We are given 11 crystals that contain silicon. We look for one whose minimum direct gap equals 4.324 eV to within 0.100 eV. Each candidate is calculated separately with PBEsol in the unnamed code.

Earlier calculations provide one number per candidate, the formation energy. The table shows them.

| candidate | structure | formation energy (eV/atom) |
|---|---|---|
| La2SiGeO7 | Cm | -2.908 |
| Zr2SiGeO8 | I-4 | -2.903 |
| Ca3SiS | P3m1 | -0.825 |
| Lu2Si2O7 | P2_1/m | -3.247 |
| CdCuAgSiS4 | I-4 | -0.510 |
| SiSn2PbO8 | Cmmm | -1.703 |
| TiSiO4 | I-4m2 | -2.890 |
| Si3SnO8 | R3m | -2.376 |
| Si3N4 | I-43d | -1.135 |
| Zr2SiGeO8 | Cmm2 | -2.734 |
| Si7Ge5 | P3m1 | 0.017 |

Among crystals that contain silicon, a higher formation energy mostly goes with a smaller minimum direct gap. This is known from earlier results. It helps us choose the next candidate.

Step 1: calculate Ca3SiS. The result is 0.744 eV. This is too low. So we choose a crystal with a lower formation energy: Lu2Si2O7, with -3.247 eV/atom. It gives 5.013 eV. From the last two points, a straight line predicts a formation energy of roughly -2.856 eV/atom. The nearest remaining crystal is TiSiO4, with -2.890 eV/atom. It yields 2.434 eV. The linear estimate gives a formation energy of -3.152 eV/atom. The best match left is La2SiGeO7, at -2.908 eV/atom. The calculation gives 4.338 eV. That is close enough to 4.324 eV. This crystal is our answer.